The aim was to find the biaxial strain in the (0001) plane at which the volume per atom of NbN (NiAs type) reached 11.398 Å³, within 0.020 Å³. Calculations with PET-OMat-S in UPET were used. Runs were possible only at 0, +1, +2 and +3 %.

At 0 %, the first run gave 10.931 Å³. The value so far was too low. Since stretching a crystal usually gives it more volume, the next run used +2 %, which gave 11.239 Å³.

From a straight line through the last two points, the target lay at about +3.0 %. A run at the nearest available setting, +3 %, returned 11.393 Å³. As this lay within the tolerance, the search stopped here, having used three runs.